We look among 11 germanium-doped crystals for one with a gap between filled and empty levels of 1.7 eV, within 0.1 eV. Each candidate is calculated separately with GFN1-xTB in tblite.

Previous calculations have already given the distance to the site's neighbours of all candidates, summarised below.

| candidate | crystal structure | defect | mean distance to neighbours (Å) |
|---|---|---|---|
| B3AsP2 | Pmm2 | Ge-doped, cell of 24 atoms | 2.3476 |
| Si5SnN8 | Pm | Ge-doped, cell of 28 atoms | 1.9320 |
| B3As2P | Imm2 | Ge-doped, cell of 30 atoms | 2.0623 |
| Si | P6_3/mmc | Ge-doped, −1.5% biaxial strain in the (0001) plane, cell of 36 atoms | 2.4469 |
| Si5PbC6 | Cm | Ge-doped, cell of 24 atoms | 2.0555 |
| B5As2P3 | Imm2 | Ge-doped, cell of 30 atoms | 2.0596 |
| Si5SnC6 | P3m1 | Ge-doped, cell of 48 atoms | 1.9938 |
| Si4SnC5 | P3m1 | Ge-doped, cell of 30 atoms | 2.0304 |
| SiN2 | Pa-3 | Ge-doped, cell of 24 atoms | 2.0511 |
| Si3SnC4 | P3m1 | Ge-doped, cell of 32 atoms | 1.9955 |
| C | – | Ge-doped, sheet, cell of 32 atoms | 1.9153 |

Among germanium-doped crystals, a larger distance to the site's neighbours has so far mostly gone with a smaller gap between filled and empty levels. This guides the choice of the next candidate.

The first calculation, for Ge-doped Si, gives 0.1 eV.

With the value too low, the next choice is Ge-doped B3As2P, which has a smaller distance to the site's neighbours of 2.0623 Å and gives 0.0 eV.

For Ge-doped B3As2P the rule of thumb fails, since its result lies further from the target. Other factors besides the distance to the site's neighbours matter, and the search continues. As the value falls short of the target, the next candidate is chosen with a smaller distance to the site's neighbours. This is Ge-doped Si5SnN8 (1.9320 Å), which yields 1.7 eV.

This crystal matches the target of 1.7 eV, and the search ends after three runs.